Which of 13 crystals of space group I-4m2 has an effective hole mass of 0.550 mₑ, within 0.090 mₑ? We calculate the effective hole mass for one candidate at a time, using PBEsol in VASP 6.6.1.

Before we begin, it helps to see what is known. Earlier calculations give the following minimum direct gaps for the candidates.

```
candidate    minimum direct gap (eV)
Mg2Zn2CdTe5                     1.33
Al2Ga2B3As7                     0.56
GaIn2P3                         0.76
TaAlO4                          2.49
Zn5TeS4                         1.14
Mg3Hg2S5                        0.99
Li2ScInO4                       3.33
B3AsP2                          0.97
Sc2H2C                          1.52
SiGeO4                          4.13
ZrTi2GeO8                       1.81
LaV2BiO8                        3.21
Al2Ga2InP5                      1.23
```

We can make use of earlier results for crystals of space group I-4m2. In those, the minimum direct gap and the effective hole mass mostly rise together, so a larger minimum direct gap points to a larger effective hole mass.

First in line is ZrTi2GeO8. The calculated effective hole mass is 1.789 mₑ.

That is too high, so next we pick a crystal with a smaller minimum direct gap: Al2Ga2B3As7, at 0.56 eV. It gives 0.188 mₑ.

A linear estimate from the last two results points to a minimum direct gap of about 0.84 eV. Among the remaining crystals, GaIn2P3 is closest at 0.76 eV, and it yields 0.143 mₑ.

For GaIn2P3 the value went the wrong way, although the rule of thumb said otherwise. The minimum direct gap alone does not decide the outcome, and we continue. We are below the target, so the next crystal should have a larger minimum direct gap. Mg2Zn2CdTe5 fits, with 1.33 eV, and gives 0.278 mₑ.

That is too low, so next we pick a crystal with a larger minimum direct gap: Sc2H2C, at 1.52 eV. It gives 0.543 mₑ.

That is close enough to 0.550 mₑ, and the search ends with this crystal.